Target: a band gap of 1.045 eV for LiCuS (half-Heusler), within 0.040 eV. The pressure is varied. Runs use PBEsol in FLEUR MaX-R8.1. Runs are available only at 0, 4, 8 and 12 GPa.

At 0 GPa, the first run gives 0.933 eV. The first run sat at an extreme setting and came out too low. That leaves settings on one side only. 8 GPa is next. It gives 1.270 eV.

By a straight line through the last two results, the target lies near 2.7 GPa. So the next run is at 4 GPa. It gives 1.113 eV. No setting meets the target. The target of 1.045 eV lies between the results for 0 GPa and 4 GPa, but neither is within the tolerance. The closest is 4 GPa, with 1.113 eV. A straight line between the two results reaches 1.045 eV at about 2.5 GPa.

The runs above are collected in the following table, oldest first.

| pressure (GPa) | band gap (eV) |
|---|---|
| 0 | 0.933 |
| 8 | 1.270 |
| 4 | 1.113 |